Among 9 crystals of four elements, an elastic constant C11 of 66.80 GPa, within 10.00 GPa, is sought. Each candidate is calculated in turn with PET-MAD-S 1.6 in UPET 0.3.1.

The mean nearest-neighbour distance of each candidate, known from earlier calculations, is listed below.

```
candidate           mean nearest-neighbour distance (Å)
Zr2MoCN2 (P3m1)                                  2.2116
TaSi4Ge4C (R3m)                                  2.2491
HfMoCN (R3m)                                     2.1932
TiNbAlC (P-6m2)                                  2.3136
Si3GeSn2N8 (R3m)                                 1.9171
La2Ga4Pd3Ir (P4mm)                               2.6648
HfBN2Cl (I-4m2)                                  1.7880
CsKTeCl6 (F-43m)                                 2.8016
CaMgNF (I-4m2)                                   2.2475
```

Within crystals of four elements, earlier results show mean nearest-neighbour distance and elastic constant C11 mostly moving in opposite directions, a larger mean nearest-neighbour distance with a lower elastic constant C11. This guides the search. First candidate: Zr2MoCN2. Its elastic constant C11 comes out as 409.74 GPa. Too high. Next is a crystal with a larger mean nearest-neighbour distance: CsKTeCl6, at 2.8016 Å. It gives 19.64 GPa. Following a linear estimate, the target should lie at a mean nearest-neighbour distance of about 2.7303 Å. No remaining crystal is closer to this than La2Ga4Pd3Ir, at 2.6648 Å. Its result is 137.15 GPa. No candidate was found for the target of 66.80 GPa. The expected mean nearest-neighbour distance lies between 2.6648 Å and 2.8016 Å, as set by the results and the search rule, and no untried candidate has a value there. CsKTeCl6 came closest, with 19.64 GPa.